# Searching among crystals that contain cobalt for a prescribed density of states near the Fermi level

Calculations with FLEUR, using LDA, are performed candidate by candidate in order to find which of 15 crystals that contain cobalt has a density of states near the Fermi level of 0.92 states/eV per atom, within 0.02 states/eV per atom. The crystal structures had previously been relaxed with PBEsol. The table below gives the mean atomic mass of each candidate, which is known in advance.

| candidate | structure | mean atomic mass (u) |
|---|---|---|
| CoSi | zinc blende | 43.5 |
| Co2Cu | CdI2 type | 60.5 |
| Al2CoNi | P2_1 | 42.9 |
| CdCoTe2 | R3m | 106.6 |
| Fe2Co3Ni2Pt | Pmmm | 75.1 |
| Al2CoNi | P4/mmm | 42.9 |
| TiCoNiSi6 | P3m1 | 37.1 |
| MnCo3Sn3Pb | R3 | 99.4 |
| TiCo4Ir2W | Amm2 | 106.5 |
| CoNiIrW | Pmmm | 123.4 |
| CoPd | WC type | 82.7 |
| Mn2CoRuGe2 | P-6m2 | 69.2 |
| CoCuMo2 | P4/mmm | 78.6 |
| CoNiCu | C2/m | 60.4 |
| MnCo2Si | Heusler | 50.2 |

Which candidate to try is decided with reference to crystals that contain cobalt, for which earlier work shows that a higher mean atomic mass is mostly accompanied by a higher density of states near the Fermi level.

The calculation for CoSi, the first candidate, yields 0.49 states/eV per atom. As the result falls short of the target, the next candidate should have a higher mean atomic mass. MnCo3Sn3Pb, with 99.4 u, yields 0.85 states/eV per atom. A linear estimate places the target at a mean atomic mass of about 110.3 u, and the remaining candidate nearest to it is CdCoTe2, whose mean atomic mass is 106.6 u. Its result is 0.91 states/eV per atom. After three runs, CdCoTe2 is found to meet the target of 0.92 states/eV per atom, with 0.91 states/eV per atom.